**Search among crystals of space group P4/mbm that contain fluorine for a target volume per atom**

Starting from 13 crystals of space group P4/mbm that contain fluorine, candidates were calculated one by one with PBE+U in VASP to find one with a volume per atom of 16.4 Å³, within 0.3 Å³.

The mean atomic mass was available for all candidates before the search and is shown in the following table.

```
candidate	mean atomic mass (u)
Na2MnFeF6	27.08
KNa2NiF5	26.53
Cs2RbMnF7	49.02
CsK2MnF7	36.28
Rb3CrF7	40.13
Cs2RbVF7	48.66
RbK2CrF7	31.70
CsK2VF7	35.91
RbNa2MnF5	31.26
CsRb2VF7	44.34
Cs3NiF5	61.38
CsK2NiF5	40.53
CsRb2FeF5	50.52
```

Earlier results for crystals of space group P4/mbm that contain fluorine showed that those with a higher mean atomic mass mostly had a larger volume per atom. This guided the choice of candidates.

1. The search started from CsRb2FeF5, which gave 21.7 Å³.
2. Since the value was too high, RbNa2MnF5 was calculated next, as its mean atomic mass of 31.26 u was lower. The result was 16.2 Å³.

The search ended here, since this crystal was the one being looked for.